## Finding the pressure that gives CsLaTi2S6 (P-6m2) a chosen density

We want the density of CsLaTi2S6 (P-6m2) to come to 4.471 g/cm³, within 0.020 g/cm³, and ask which pressure achieves this. The answer comes from PET-OMat-S calculations in UPET. The choice is restricted to 0, 1.5, 3 and 4.5 GPa, since these are the only settings at which a run can be made.

Starting at 0 GPa, we find 4.142 g/cm³. So far the value is too low. Physics gives a clear hint here: pressure raises the density. Following that hint, we move to 1.5 GPa and obtain 4.270 g/cm³. A linear estimate from the last two runs puts the target near 3.9 GPa. The nearest setting we can use is 4.5 GPa, and it gives 4.481 g/cm³. The search is finished, since this value is close enough to 4.471 g/cm³. It took three runs.